At which share of La replaced by Lu does La2Zr2O7 (Fd-3m) have a bulk modulus of 158.1 GPa? Tolerance 0.4 GPa. Runs use SevenNet-l3i5 in SevenNet 0.13.0. The available settings are 0, 25, 50, 75 and 100 %. Nothing in between can be run.

At 75 % the value is 163.1 GPa. Too high. One run does not show which way to go. Second run at 50 %: 160.2 GPa. A line through the last two points hits the target near 32 %. Closest option is 25 %. Got 157.9 GPa. This meets the target of 158.1 GPa. Done after three runs.